### Matching a prescribed electronic permittivity within a set of crystals that contain barium

To find which of 10 crystals that contain barium reaches an electronic permittivity of 3.490 within 0.100, the candidates are calculated one by one with LDA in Quantum ESPRESSO 7.5. Structural relaxation had already been done with PBEsol, and the calculations use those structures. Earlier calculations give the band gap of each candidate, as listed below.

| candidate | structure | band gap (eV) |
|---|---|---|
| BaSb2O6 | P-31m | 2.9 |
| BaTiB2O6 | R-3 | 2.6 |
| BaH2 | P6_3/mmc | 1.5 |
| BaH2 | fluorite | 0.9 |
| BaBrF | P4/nmm | 4.6 |
| Ba3SeS2 | P-6m2 | 1.9 |
| BaTiO3 | P4mm | 1.8 |
| BaTiO3 | cubic perovskite | 1.7 |
| BaZrO3 | cubic perovskite | 3.1 |
| BaO2 | I4/mmm | 2.0 |

Earlier results for crystals that contain barium show that those with a larger band gap mostly have a lower electronic permittivity. This guides the choice among the candidates.

With BaH2 (P6_3/mmc) as the first candidate, the result is 5.509. Since the value is too high, a crystal with a larger band gap is chosen next. This is BaZrO3, with 3.1 eV, and it gives 4.921. Next comes BaBrF, chosen for its larger band gap of 4.6 eV because the last result was too high, and it yields 3.395. The tolerance is satisfied, which identifies this crystal as the one the search was looking for.